Among 9 films with (11-20) faces, we look for a crystal whose ionisation energy equals 4.8 eV within 0.1 eV. Each candidate is calculated in turn with PBEsol in GPAW 26.7.0.

Earlier calculations provide the band gap for every candidate, as the following table shows.

| candidate | crystal structure | film | band gap (eV) |
|---|---|---|---|
| AlH3(11-20) | R-3c | 6.6 Å | 2.163 |
| SrZnCdAs2(11-20) | P3m1 | 8.6 Å | 0.571 |
| K4ZnP2(11-20) | R-3m | 13.9 Å | 0.538 |
| B2CS(11-20) | R3m | 7.2 Å | 0.488 |
| Al2SbP(11-20) | R3m | 10.3 Å | 0.347 |
| Ag2BrCl(11-20) | R-3m | 5.9 Å | 0.580 |
| AlInTeC(11-20) | R3m | 3.9 Å | 1.370 |
| ZrZnO3(11-20) | R3c | 5.3 Å | 2.929 |
| GaP(11-20) | wurtzite | 7.8 Å | 1.685 |

For films with (11-20) faces, earlier results link a larger band gap to a higher ionisation energy in most cases, which directs the search.

The first candidate, ZrZnO3(11-20), gives 6.6 eV. Since the result is too high, the next candidate has a smaller band gap. For AlInTeC(11-20) (1.370 eV), we obtain 5.1 eV. Being above the target, this points to a crystal with a smaller band gap, and Ag2BrCl(11-20), at 0.580 eV, yields 5.4 eV. The result for Ag2BrCl(11-20) moves away from the target, against the rule of thumb, so band gap alone does not determine the outcome. We continue the search. To bring the value down, we select B2CS(11-20), whose band gap of 0.488 eV is smaller, and obtain 4.8 eV. This crystal therefore matches the target of 4.8 eV, and the search stops after four runs.